Finding the share of In replaced by Al for a set maximum zone-centre vibration frequency in In5Sb2As3 (Cm)

Here, PET-MAD-S 1.6 calculations in UPET locate the share of In replaced by Al that gives In5Sb2As3 (Cm) a maximum zone-centre vibration frequency of 339.6 cm⁻¹ to within 2.0 cm⁻¹. Only the settings 0, 20, 60, 80 and 100 % are available for this search.

At 60 %, the first calculation gives 344.8 cm⁻¹.

Too high so far. Since one run cannot show the direction, the search tries 20 % next, which gives 334.1 cm⁻¹.

No available setting meets the target of 339.6 cm⁻¹. It lies between the results for the neighbouring settings 20 % and 60 %, neither of which comes close enough. The nearer one, 60 %, gives 344.8 cm⁻¹, and linear interpolation places the target near 41 %.